r2SCAN+D3(BJ) calculations in the unnamed code locate the pressure that gives Sb2PI (P3m1) a lattice parameter c of 24.657 Å, within 0.070 Å. The setup permits calculations at 0, 1.5, 3, 4.5 and 6 GPa and at no other settings.

We start at 0 GPa and obtain 25.175 Å. The current result is too high, and pressure usually shortens the lattice parameters. The search therefore tries 1.5 GPa next and obtains 24.639 Å. That result meets the tolerance, and the search ends after two runs.